At which biaxial strain in the (001) plane does the mean nearest-neighbour distance of WMo3N2 (Cm) attain 2.092 Å, within a tolerance of 0.002 Å? This question is addressed by PBE calculations in VASP. In the present work, only the settings -4.5, -3, -1.5 and 0 % were accessible to calculation.

An initial calculation at 0 % yields 2.115 Å.

The value obtained so far is too high. Since stretching a crystal usually moves its atoms apart, the next run used -1.5 %, which gave 2.102 Å.

A straight line through the last two runs reaches the target at approximately -2.7 %. The nearest available setting, -3 %, gives 2.091 Å.

The result agrees with the target of 2.092 Å within the tolerance, which concludes the search.